The search covers 12 crystals that contain sulfur. Sought: a formation energy of −1.469 eV/atom within 0.040 eV/atom, calculated with HSE06 in VASP, one candidate per run.

Each candidate's mean atomic mass is already available:

| candidate | mean atomic mass (u) |
|---|---|
| GaAgHg2SeS3 (Cm) | 94 |
| BaTiS4 (C2/c) | 52 |
| SrAlGaS4 (P4/nbm) | 45 |
| Cu2GeS3 (Cc) | 49 |
| MgS (P6_3mc) | 28 |
| MgPb2S3 (Immm) | 89 |
| Mg3ZnSe2S2 (Cmm2) | 45 |
| CuBSeS (P-4) | 46 |
| HgPbS2 (P-4m2) | 118 |
| ScInAg2S4 (P2/m) | 63 |
| Pt2SeS (P4_2) | 125 |
| Mg3ZnTeSe2S (Amm2) | 57 |

For crystals that contain sulfur, mean atomic mass and formation energy have mostly risen together in earlier results: a higher mean atomic mass, a higher formation energy. Candidates are picked accordingly.

First run on GaAgHg2SeS3: −0.422 eV/atom.

Since the value is above the target, MgS follows, with its lower mean atomic mass of 28 u. It gives −1.547 eV/atom.

A higher mean atomic mass should raise the result. Candidate SrAlGaS4 (45 u) gives −1.443 eV/atom.

That matches the target within tolerance. The search ends with this crystal.